### Searching among crystals that contain iron for a target density of states near the Fermi level

Among 10 crystals that contain iron, one is sought with a density of states near the Fermi level of 0.80 states/eV per atom, within 0.01 states/eV per atom. Since each density of states near the Fermi level must be calculated with PBE in VASP 6.6.1, the candidates are taken one by one.

For all candidates, the mean atomic mass is known in advance:

```
candidate                 mean atomic mass (u)
FeNi (Cmmm)                              57.27
Fe3Ni2 (I4/mmm)                          56.98
FeCu2SnS4 (I-42m)                        53.74
FeMo (P4/mmm)                            75.90
Fe3NiB4 (Pm)                             33.68
Mn3GaFe3Bi (P-6m2)                       76.38
Mn3FeSi4 (R3)                            41.62
KFeF3 (cubic perovskite)                 30.39
FeCuP (P-62m)                            50.12
Fe3Co3Pt2 (P-4m2)                        91.81
```

The choice is guided by earlier results for crystals that contain iron, which show that those with a higher mean atomic mass mostly have a higher density of states near the Fermi level. The first candidate is Fe3NiB4, and its density of states near the Fermi level comes out as 0.58 states/eV per atom. The result falls short of the target. The next candidate therefore has a higher mean atomic mass: FeNi (57.27 u), which gives 0.80 states/eV per atom. Since this is within the tolerance, this crystal is the one that was looked for.